# Finding the share of Te replaced by Se that gives ZnCd3Te4 (P-43m) the wanted formation energy

At which share of Te replaced by Se does the formation energy of ZnCd3Te4 (P-43m) reach -0.517 eV/atom, within 0.010 eV/atom? I ran PBEsol calculations in SIESTA to find out. The settings we could run are 0, 25, 50, 75 and 100 %. Nothing in between was computed.

The first calculation, at 0 %, gives -0.250 eV/atom. First run: an extreme setting, and the value is too high. There is nothing further out in that direction, so the search moves the other way. 25 % gives -0.305 eV/atom. Still short of the target in the right direction, so I continued to 75 % and got -0.437 eV/atom. Right direction, not far enough yet. Going on to 100 % gives -0.516 eV/atom. That meets the target of -0.517 eV/atom within the tolerance. The search is finished.